Target lattice parameter b of Al2AgAu (P-1) reached through the share of Ag replaced by Pt

The share of Ag replaced by Pt at which the lattice parameter b of Al2AgAu (P-1) reaches 6.68 Å, within 0.04 Å, is sought by calculations with PET-OMat-S in UPET. Calculations are available for 0, 25, 50, 75 and 100 % only.

The first calculation, at 50 %, results in 6.17 Å. As the result is too low and its dependence on the setting is not yet known, 25 % is tried as a second point. It yields 6.39 Å.

The setting is moved on in the same direction to 0 %, as the last step was too short. The result is 6.67 Å. The target of 6.68 Å is met within the tolerance, and the search is stopped.